Using PBE in FLEUR, we calculate the density of states near the Fermi level of 9 crystals of space group R-3 that contain oxygen one at a time until one comes to 0.560 states/eV per atom, within 0.008 states/eV per atom. The crystal structures had been relaxed beforehand with a different method, PBEsol.

As a guide, the following table lists the mean atomic mass of each candidate, which is known beforehand.

```
candidate  mean atomic mass (u)
TiCrO3                       30
La2CrNiO6                    48
CaLu2CrO6                    54
VAlO3                        25
CoNiO3                       33
CaLa2CrO6                    47
CuSnO3                       46
TiFeO3                       30
CaY2CrO6                     37
```

The choice is guided by what earlier results show for crystals of space group R-3 that contain oxygen, namely that a higher mean atomic mass mostly comes with a higher density of states near the Fermi level.

For the first candidate, CaLa2CrO6, the calculation gives 0.575 states/eV per atom.

That is too high, so next we take a crystal with a lower mean atomic mass: CuSnO3, whose mean atomic mass is 46 u. It gives 1.085 states/eV per atom.

Contrary to the rule of thumb, CuSnO3 takes us further from the target. The mean atomic mass is clearly not the only factor, and the search goes on. To bring the value down, we pick TiCrO3, whose mean atomic mass of 30 u is lower. This yields 0.315 states/eV per atom.

Since this falls short, we choose a candidate with a higher mean atomic mass, namely CaY2CrO6 (37 u). Its result is 0.564 states/eV per atom.

The result for CaY2CrO6, 0.564 states/eV per atom, lies within the tolerance, so we stop here.